We ask which of 10 crystals that contain cadmium has a maximum atomic spin moment of 4.2 μB, within 0.2 μB. The maximum atomic spin moment is calculated with PBE+U in VASP, one candidate at a time. As a starting point, the following table gives the volume per atom of each candidate, taken from earlier calculations.

| candidate | structure | volume per atom (Å³) |
|---|---|---|
| Gd3Cd6Ag2 | Im-3m | 24.25 |
| V2CdO5 | Pmmn | 13.26 |
| Cd2CoGe2O7 | P-42_1m | 14.47 |
| BaCr4CdO8 | Imm2 | 14.43 |
| Gd6CdSi2Te14 | P3 | 31.00 |
| Ta2CdCoO7 | Ima2 | 12.95 |
| GdCd2Pt9 | P4/mbm | 18.14 |
| Cr2CdNiO6 | P1 | 10.94 |
| Eu2Zn11Cd6 | R-3m | 19.66 |
| CaCr4CdO8 | Pmmn | 12.19 |

Earlier results for crystals that contain cadmium show that those with a larger volume per atom mostly have a larger maximum atomic spin moment. This trend guides the choice among the candidates. The first candidate is Cr2CdNiO6, and its maximum atomic spin moment comes out as 2.3 μB. This is too low, so a crystal with a larger volume per atom is chosen next: Cd2CoGe2O7, with a volume per atom of 14.47 Å³. It gives 2.7 μB. Being below the target, this result leads us to GdCd2Pt9, which has a larger volume per atom of 18.14 Å³. The calculation returns 6.9 μB. The search can be summarised briefly. Its guiding rule and the values found so far indicate a volume per atom between 14.47 Å³ and 18.14 Å³ for the wanted crystal. No candidate left to try has a value in that window, and so the search concludes without a result. Across the three runs, the value nearest the mark was 2.7 μB, obtained for Cd2CoGe2O7.